Among 11 films that contain indium, we look for one with a surface energy of 0.309 J/m², within 0.050 J/m², calculating the surface energy with PBE in CP2K for one candidate at a time.

Each candidate's mean nearest-neighbour distance is already available from earlier calculations, and we list these values here.

```
candidate	crystal structure	film	mean nearest-neighbour distance (Å)
InAs(110)	zinc blende	10.9 Å	2.6727
GaInSbAs(100)	Pmm2	10.9 Å	2.6245
In2O3(0001)	R-3c	7.3 Å	2.1014
InTe(001)	rock salt	9.4 Å	3.1160
InP(10-10)	wurtzite	7.2 Å	2.5322
InN(110)	rock salt	9.8 Å	2.2786
InSb(110)	zinc blende	4.7 Å	2.8367
InAgO2(10-10)	R-3m	5.8 Å	2.0694
AgInTe2(110)	I-42d	4.5 Å	2.7643
InAlN2(11-20)	R-3m	7.6 Å	2.0653
ScInN2(110)	P4/mmm	6.8 Å	2.2493
```

For films that contain indium, earlier results indicate that the surface energy is mostly lower where the mean nearest-neighbour distance is larger. We rely on this when choosing candidates. We begin with InP(10-10), whose surface energy comes out at 0.500 J/m². Since the value is too high, the next candidate should have a larger mean nearest-neighbour distance. We chose InAs(110), with 2.6727 Å, and found 0.448 J/m². Drawing a straight line through the last two points, we expect the target at a mean nearest-neighbour distance of roughly 3.0483 Å. InTe(001), at 3.1160 Å, is the nearest of those remaining and gives 0.216 J/m². From a linear estimate based on the last two results, the target corresponds to a mean nearest-neighbour distance near 2.9383 Å. The closest remaining candidate is InSb(110) (2.8367 Å), which yields 0.288 J/m². This is close enough to 0.309 J/m² to satisfy the tolerance, and we take this crystal as the result.